The question taken up next concerns ZrNb5CN5 (P4mm): which strain along [001] under uniaxial stress gives it a volume per atom of 10.876 Å³, to within 0.002 Å³? It is settled by calculations with PBEsol in VASP 6.6.1. Calculations are available at -1.6, -0.8, 0, +0.8 and +1.6 % and at no other settings.

At 0 %, the starting point, the result is 10.817 Å³.
It is known that stretching a crystal usually gives it more volume. Given a value that is too low, the search turns to +1.6 %, where the result is 10.876 Å³.
The target of 10.876 Å³ is thereby met within the tolerance, after two runs in all.